## Choosing the share of Ir replaced by Se for a target lattice parameter a in IrO2 (rutile)

The task is to find the share of Ir replaced by Se at which the lattice parameter a of IrO2 (rutile) reaches 4.4929 Å, within 0.0020 Å. We answer this with HSE06 calculations in the unnamed plane-wave code. The available settings are 0, 6.25, 12.5 and 25 %. Nothing in between can be computed.

We start at 25 % and get 4.5118 Å. The first run, at the outermost setting, gave a value that is too high. With that, the search can only move in one direction. Next comes 12.5 %, with a result of 4.4931 Å. That falls within the tolerance, so the search is finished.